Calculations with PBEsol in GPAW were run one candidate at a time to find which of 10 films with (11-20) faces that contain bismuth gives a work function of 4.521 eV within 0.020 eV. The table below records the mean nearest-neighbour distance of each candidate, as obtained in earlier calculations.

| candidate | crystal structure | film | mean nearest-neighbour distance (Å) |
|---|---|---|---|
| Ni2BiAs(11-20) | P-6m2 | 7.6 Å | 2.415 |
| SnBi(11-20) | – | 9 Å, Sn at the surface | 3.046 |
| BiSb(11-20) | – | 9 Å, Sb at the surface | 2.902 |
| CuAuSnBi(11-20) | P3m1 | 6.5 Å | 2.674 |
| InBiTe2(11-20) | R-3m | 6.7 Å | 3.060 |
| BaLiBi(11-20) | P-6m2 | 7.3 Å | 2.951 |
| Mn2BiAs(11-20) | P-6m2 | 7.6 Å | 2.508 |
| Bi(11-20) | – | 9 Å, Bi at the surface | 3.025 |
| MgBi(11-20) | WC type | 7.3 Å | 3.045 |
| InAu2Bi(11-20) | P-6m2 | 6.6 Å | 2.794 |

Among films with (11-20) faces that contain bismuth, earlier data showed mean nearest-neighbour distance and work function mostly moving in opposite directions: a larger mean nearest-neighbour distance usually meant a smaller work function. Candidates were picked accordingly.

The initial candidate, BaLiBi(11-20), yielded a work function of 3.212 eV. With the result too low, the search moved to a smaller mean nearest-neighbour distance: Ni2BiAs(11-20) (2.415 Å), which gave 4.590 eV. By linear estimate, the target corresponded to a mean nearest-neighbour distance of about 2.442 Å. Mn2BiAs(11-20) was the closest remaining match at 2.508 Å and gave 4.400 eV. The search ended without a match. Based on the results so far and the rule that guided the search, the wanted crystal was expected to have a mean nearest-neighbour distance between 2.415 Å and 2.508 Å, but none of the untried candidates fell in that range. The closest result was that of Ni2BiAs(11-20), at 4.590 eV.